Adjustment of biaxial strain in the (0001) plane to set the in-plane stress of TiTaC2 (R3m)

Sought: the biaxial strain in the (0001) plane that gives TiTaC2 (R3m) an in-plane stress of −3.145 GPa ± 0.700 GPa. Method: PET-MAD-S 1.6. Program: UPET 0.3.1. Calculations are available only at -2, -1, +1 and +2 %.

Run 1: +2 %, result 6.512 GPa. The result is too high. The next setting, −1 %, was taken on the side indicated by the fact that more stretching needs more tensile stress. It gave −3.437 GPa. This meets the target within the tolerance. No further runs were made. Exactly −3.145 GPa corresponds, by interpolation between the runs, to about −0.91 %.